# Search over thickness of a hydrogen-capped film with (111) faces for a target ionisation energy in Si (diamond)

At which thickness of a hydrogen-capped film with (111) faces does the ionisation energy of Si (diamond) come to 4.94 eV, within 0.01 eV? Calculations with rSCAN in GPAW are used to answer this. Only the settings 6.3, 9.4, 12.6 and 15.7 Å were available for the runs.

A first run is made at 6.3 Å and gives 5.10 eV. Starting at the edge of the range produced a result that was too high. The search therefore continues on the one remaining side with 12.6 Å, for which the calculation gives 4.94 eV. This is within the tolerance, and the search ends after two runs.